Finding a given mean nearest-neighbour distance within crystals that contain sulfur

Which of 13 crystals that contain sulfur has a mean nearest-neighbour distance of 2.565 Å, within 0.010 Å? The mean nearest-neighbour distance is calculated with r2SCAN+D3(BJ) in VASP, one candidate at a time.

Each candidate's mean atomic mass is known in advance and listed below.

\begin{tabular}{lr}
\hline
candidate & mean atomic mass (u) \\
\hline
NbS2 (R-3m) & 52 \\
NbS2Br2 (P-1) & 63 \\
W3MoS8 (P-6m2) & 75 \\
Mo2TeS3 (P3m1) & 69 \\
Al2SeS (Cm) & 41 \\
CuH4C5SN3 (P2\_1) & 14 \\
HfSn2S6 (C2/m) & 68 \\
LuS (NiAs type) & 104 \\
Nb4TeSe4S3 (P3m1) & 76 \\
TiSn3Se7S (Pm) & 82 \\
Sn2Se3S (P-3m1) & 84 \\
HfMo3S8 (P-6m2) & 60 \\
Bi2S3 (Pnnm) & 103 \\
\hline
\end{tabular}

In earlier results for crystals that contain sulfur, those with a higher mean atomic mass mostly have a larger mean nearest-neighbour distance. The choice of candidate follows this trend.

First calculated is Bi2S3: 2.623 Å. A lower mean atomic mass should lower the result, so Sn2Se3S (84 u) follows and gives 2.670 Å. Contrary to the rule, the result for Sn2Se3S is further from the target. Other factors besides the mean atomic mass play a part, and the search proceeds. Since the result lies above the target, W3MoS8 comes next, with a lower mean atomic mass of 75 u. Its value is 2.404 Å. A linear estimate gives a mean atomic mass of about 80 u for the target. Among those left, TiSn3Se7S with 82 u is closest, and its value is 2.620 Å. By a linear estimate from the last two results, the target lies near a mean atomic mass of 80 u. The closest candidate left is Nb4TeSe4S3 (76 u), which yields 2.560 Å. This crystal is the one sought, and the search ends.